The question here is at which biaxial strain in the (0001) plane the density of GaAlAs2 (P3m1) reaches 4.32 g/cm³, within 0.01 g/cm³. Calculations with GFN1-xTB in tblite are used to answer it. Within this work, runs are possible at 0, +1.2, +2.4 and +3.6 % and at no other settings.

The first run, at 0 %, gives 4.49 g/cm³.

It is known that stretching a crystal usually lowers its density. With the present value too high, the next run therefore uses +1.2 %, which yields 4.41 g/cm³.

A straight line through the last two runs reaches the target at about +2.5 %. The nearest available setting is +2.4 %, and it gives 4.33 g/cm³.

Here the tolerance is met, and the search stops after three runs in total.